**Dependence of the mean nearest-neighbour distance of In4SbAs2P (R3m) on the biaxial strain in the (0001) plane**

The aim here is to find the biaxial strain in the (0001) plane that gives In4SbAs2P (R3m) a mean nearest-neighbour distance of 2.640 Å within 0.001 Å. All calculations were done with PBEsol in VASP. Only 0, +1, +2 and +3 % can be used as settings.

A first run at 0 % results in 2.627 Å. At this point the result was too low. It is known that stretching a crystal usually moves its atoms apart, so the next run used +2 % and gave 2.640 Å. This is within the tolerance of the target, so I stopped the search here.